Selecting from crystals that contain calcium by band gap

The search covers 10 crystals that contain calcium and looks for a band gap of 3.386 eV ± 0.200 eV. Each candidate gets its own B3LYP calculation in VASP. The crystal structures come from an earlier relaxation with PBE.

The mean atomic mass of each candidate, known beforehand, appears below.

| candidate | structure | mean atomic mass (u) |
|---|---|---|
| CaZrAl2O6 | R32 | 28.1 |
| BaCaZr2O6 | P4/mmm | 45.6 |
| CaSnO3 | cubic perovskite | 41.4 |
| Ca2ZrHfS6 | R3 | 54.2 |
| Ca3SnO | Pm-3m | 51.0 |
| Ca3GeO | Pm-3m | 41.8 |
| CaTiO3 | cubic perovskite | 27.2 |
| Ca9GeSn2O3 | P-3m1 | 47.9 |
| SrCaSn2O6 | Fm-3m | 46.1 |
| CaSn2PbO6 | Pmm2 | 58.1 |

Among crystals that contain calcium, earlier results show that a higher mean atomic mass mostly goes with a smaller band gap. This guides the choice.

The first calculation treats CaTiO3 and yields 3.614 eV.

The value is too high. Next comes CaZrAl2O6, with a higher mean atomic mass of 28.1 u, and it gives 5.579 eV.

The result for CaZrAl2O6 breaks the expected trend and moves away from the target, so more than the mean atomic mass counts. Since the value is too high, we choose Ca3GeO, whose mean atomic mass is higher at 41.8 u. Its result is 0.948 eV.

That is too low, so the next candidate has a lower mean atomic mass: CaSnO3, at 41.4 u. It gives 3.277 eV.

That is within the tolerance, so this crystal is the one sought. The search stops here.